**CdSe (zinc blende): share of Cd replaced by Mg required for a given lattice parameter a**

This report covers a search for the share of Cd replaced by Mg that gives CdSe (zinc blende) a lattice parameter a of 5.98 Å within 0.01 Å, based on LDA calculations in CP2K 2026.2. Calculations are restricted to the settings 0, 25, 50, 75 and 100 %.

At 25 %, the first calculation yields 6.01 Å. Too high. With one point the trend is unknown, so 0 % is tried next, giving 6.04 Å. A straight line through the last two runs reaches the target at about 50 %. The nearest available setting, 50 %, gives 5.98 Å. The search ends here, since the result is close enough to the target. Total: three runs.

For reference, the following table gives every run made so far, in chronological order.

```
share replaced (%)  a (Å)
25                   6.01
0                    6.04
50                   5.98
```